Tuning the Poisson's ratio of Ca (fcc) by share of Ca replaced by Sr

For Ca (fcc), the share of Ca replaced by Sr is sought that gives a Poisson's ratio of 0.2963 to within 0.0010. Each setting is evaluated with PET-OMAD-S in UPET. Calculations are available only at 0, 25, 50, 75 and 100 %, so the question can be answered only for these settings.

The first run, at 25 %, gives 0.2869. Because the value falls short of the target and one run gives no direction, the next calculation is made at 75 %, with the result 0.2710. The previous step was in the wrong direction. A run on the opposite side, at 0 %, yields 0.2968. That value is acceptable, and the search is complete. By interpolation between the runs, the value of exactly 0.2963 corresponds to about 1.3 %.